### Screening crystals of space group I4/mmm that contain nitrogen for a target density of states near the Fermi level

Using LDA in SIESTA 5.4.2, we calculate the density of states near the Fermi level of 12 crystals of space group I4/mmm that contain nitrogen one by one until one reaches 0.479 states/eV per atom within 0.010 states/eV per atom.

The following table collects the mean nearest-neighbour distance of the candidates, taken from earlier calculations.

```
candidate,mean nearest-neighbour distance (Å)
Hf2Nb3N5,2.18
Hf2Ti3C2N3,2.10
MoN,2.06
Ti3C2N,2.11
Hf2Ti3N5,2.11
Nb4CN2,2.13
Hf3C2N,2.26
Hf2Ru3N5,2.10
SrN2,1.67
Zr3C2N,2.30
Ti3Nb2N5,2.10
Zr3Hf2N5,2.24
```

Among crystals of space group I4/mmm that contain nitrogen, a larger mean nearest-neighbour distance mostly goes with a lower density of states near the Fermi level, according to earlier results. The search uses this to pick the next candidate.

1. Ti3C2N comes first and gives 0.260 states/eV per atom.
2. Since the value lies below the target, we choose a smaller mean nearest-neighbour distance and calculate SrN2 (1.67 Å), which gives 0.484 states/eV per atom.

The search therefore ends with this crystal after two runs.